Search for a target minimum direct gap among crystals of three elements

Among 15 crystals of three elements, a crystal is sought whose minimum direct gap equals 3.436 eV, within 0.100 eV. Each candidate is calculated in turn with optB88-vdW in SIESTA 5.4.2. Structural relaxation preceded the calculations and was carried out with rev-vdW-DF2.

Listed below is the mean atomic mass of each candidate, known before the search.

| candidate | structure | mean atomic mass (u) |
|---|---|---|
| Al2PN | P-6m2 | 24.7 |
| AlB2N3 | P6_3/mmc | 15.1 |
| Mo2SeS3 | P2_1/m | 61.2 |
| Ge4Te3S | Pm | 88.2 |
| WMo3Te8 | Pmm2 | 124.4 |
| Ge4Se3S | Pmc2_1 | 69.9 |
| Ga7InN8 | Cmm2 | 44.7 |
| Ge2SeS | P2_1/m | 64.1 |
| Mo4Te7Se | P3m1 | 113.0 |
| Mo2Te3Se | P3m1 | 108.9 |
| W4Te7Se | P3m1 | 142.3 |
| ScHO2 | Cmc2_1 | 19.5 |
| Sc2Ge2Se5 | P-3m1 | 70.0 |
| AlBN2 | Amm2 | 16.5 |
| Pb3SO6 | P2_1/m | 75.0 |

For crystals of three elements, earlier results indicate that the minimum direct gap is mostly smaller where the mean atomic mass is higher. This trend guides the choice.

Calculation begins with Ge2SeS, which gives 1.120 eV. A lower mean atomic mass is needed after this low result, and AlBN2, at 16.5 u, is calculated next, giving 3.423 eV. In total two runs were needed to find the crystal that was looked for.